Setting the uniaxial stress of W7Mo (P-4m2) by adjusting the strain along [001] under uniaxial stress

The aim is to find the strain along [001] under uniaxial stress at which the uniaxial stress of W7Mo (P-4m2) equals 7.9 GPa to within 0.9 GPa. I use PBE calculations carried out with CP2K 2026.2. For this question I was limited to -1.6, -0.8, +0.8 and +1.6 %.

I begin at -0.8 %, where I find -4.3 GPa.

At this point my result was too low. It is known that more stretching needs more tensile stress, so the next setting I chose was +0.8 %, and it yielded 4.1 GPa.

A straight line through the last two runs reaches the target at about +1.52 %. The nearest available setting is +1.6 %, which gives 8.1 GPa.

The result agrees with 7.9 GPa within the tolerance, which concluded the search. In total I made three runs.

The following table collects these runs in the order I made them.

```
strain (%)  uniaxial stress (GPa)
-0.8                         -4.3
0.8                           4.1
1.6                           8.1
```